# Finding the biaxial strain in the (0001) plane that gives In3Te2S (P-3m1) a target volume per atom

At what biaxial strain in the (0001) plane does the volume per atom of In3Te2S (P-3m1) come to 28.29 Å³, within 0.04 Å³? To find out, we ran MACE-MPA-0 calculations in MACE at several settings. Runs are only possible at the following settings: -1.5, -0.75, 0, +0.75 and +1.5 %.

The first run, at −1.5 %, gives 27.92 Å³. Our current value is too low. Physics points the way here: stretching a crystal usually gives it more volume. Following that, we moved to 0 % and obtained 28.29 Å³. This lies within the tolerance of the target, so the search ends here, after two runs.